Which of 11 crystals of four elements has a maximum zone-centre phonon frequency without LO shift of 889.3 cm⁻¹, within 20.0 cm⁻¹? Candidates are calculated one at a time with PET-OMat-S in UPET.

The mean atomic mass of each candidate is already known and is listed below.

| candidate | mean atomic mass (u) |
|---|---|
| In4Sb2PN (R3m) | 93.5 |
| TiTaAlRu (P4mm) | 89.2 |
| Al6Sb3As2P (P3m1) | 59.0 |
| NiCuPd2Sn2 (Immm) | 95.4 |
| MgCdC2S6 (R-3) | 35.3 |
| Ba2Ca3As2O2 (I4/mmm) | 64.1 |
| Ba2NbFeO6 (Pmm2) | 51.9 |
| Li3Hf2Ir3B (R3m) | 107.3 |
| Sr2TaGaO6 (Fm-3m) | 52.2 |
| Sr2FeSO6 (Fm-3m) | 35.9 |
| Al2GaSbAs2 (P3m1) | 65.9 |

The choice was guided by earlier results for crystals of four elements, in which a higher mean atomic mass mostly comes with a lower maximum zone-centre phonon frequency without LO shift.

The first candidate is Al2GaSbAs2, with a maximum zone-centre phonon frequency without LO shift of 351.8 cm⁻¹. Because the result is too low, MgCdC2S6 is calculated next, as its mean atomic mass of 35.3 u is lower. It gives 877.0 cm⁻¹. This is the crystal being searched for, and the search ends after two runs.